For CaSeO3 (Pnma), we look for the share of Se replaced by S at which the formation energy comes to −2.1140 eV/atom, allowing 0.0100 eV/atom either way. We use PBE in Quantum ESPRESSO 7.5 for each calculation. For this question, the runs are limited to 0, 25, 50, 75 and 100 %. Other settings cannot be computed here.

We start at 75 % and get −2.0473 eV/atom.

The result is too high, but a single run does not show which way to move. A second run at 100 % gives −2.1080 eV/atom. That is close enough to the target of −2.1140 eV/atom, so the search stops here after two runs.